### Screening crystals that contain bismuth by volume per atom

Question: which of 10 crystals that contain bismuth has a volume per atom of 10.3 Å³, within 0.3 Å³? We calculate the volume per atom with PBEsol in VASP 6.6.1, one candidate at a time. Known beforehand, the mean atomic mass of the candidates:

```
candidate   structure  mean atomic mass (u)
SrMnBi2        P4/nmm                140.13
LiCo4Bi2P      P4/mmm                 86.45
SiBi12O20         I23                 86.54
LaScAlBiO6        I-4                 51.58
ScAl2BiO6    P4_2/mcm                 40.39
KRu2BiO6       P4/mmm                 54.62
Cu3Ag3SnBi       Pmm2                105.24
CrNiBi2O6          R3                 62.46
TiBiO3           P4mm                 60.97
ScAlBi2O6       P-6m2                 58.59
```

Earlier results on crystals that contain bismuth link the two properties. Where the mean atomic mass is higher, the volume per atom is mostly larger as well, and this guides which candidate to try. We start with SiBi12O20, which gives 15.4 Å³. Too high. So next a crystal with a lower mean atomic mass: ScAlBi2O6, whose mean atomic mass is 58.59 u. It gives 13.7 Å³. Above target. Next is ScAl2BiO6, with a lower mean atomic mass of 40.39 u. Result: 10.1 Å³. This crystal meets the condition, and the search ends here.